For NbAlN2 (P-3m1), I searched for the biaxial strain in the (0001) plane that sets its strain normal to the plane to 0.38 %, within 0.07 %, using PBE in CP2K. I could only run the calculations at -2.4, -1.2, +1.2 and +2.4 %, so the answer has to come from those settings.

I started at +2.4 % and got -0.68 %. So far the value was too low. It is well established that a crystal that is stretched in a plane usually gets thinner across it, so the next setting to try was -1.2 %, and it gave 0.34 %. That is close enough to the target of 0.38 %, so the search ends after two runs.